Among 13 crystals that contain lanthanum, which has a mean nearest-neighbour distance of 3.35 Å, within 0.04 Å? We calculate the mean nearest-neighbour distance for one candidate after another with PBEsol in the unnamed plane-wave code. For all candidates, the mean atomic mass is available beforehand:

| candidate | structure | mean atomic mass (u) |
|---|---|---|
| La2O3 | P-3m1 | 65.16 |
| LaScAl2O6 | P2_1/c | 33.38 |
| KLaMoO4 | P4/nmm | 48.28 |
| KLaTaInO6 | P4mm | 56.98 |
| LaSn3 | Cu3Au type | 123.76 |
| La2BC3 | Amm2 | 54.11 |
| LaGaRu | P4/nmm | 103.23 |
| La2TiRuO6 | P4/mmm | 52.28 |
| La2NiSiTe6 | P4/mmm | 113.02 |
| LaAl | Cmcm | 82.95 |
| LaYO3 | R32 | 55.16 |
| La2I2NCl | P-4m2 | 96.85 |
| LaMg2Ge2 | P-3m1 | 66.56 |

The choice is guided by a trend seen in earlier results for crystals that contain lanthanum: a higher mean atomic mass mostly comes with a larger mean nearest-neighbour distance. Start with La2I2NCl. The result is 2.95 Å. The result is below target, so a higher mean atomic mass is called for. LaSn3 has 123.76 u and comes out at 3.35 Å. This is the required crystal. The search took two runs.